To determine the pressure that gives Al2Ga3Sb2As3 (I-4m2) a minimum direct gap of 0.65 eV (within 0.01 eV), I performed calculations with MS2 in VASP 6.6.1. The crystal structures used here had previously been relaxed with PBE. Calculations are available only at the following settings: 0, 1.5, 3 and 6 GPa.

I started the search at 0 GPa, where the value comes out as 0.56 eV. I began at one end of the range of settings, and the result there was too low. All remaining candidates lie on the opposite side, so the second run uses 3 GPa. It gives 0.71 eV. Drawing a straight line through the two most recent points, I expect the target at about 1.8 GPa. The nearest setting I can use is 1.5 GPa, giving 0.65 eV. With this result inside the tolerance, no further runs are needed. The search took three runs.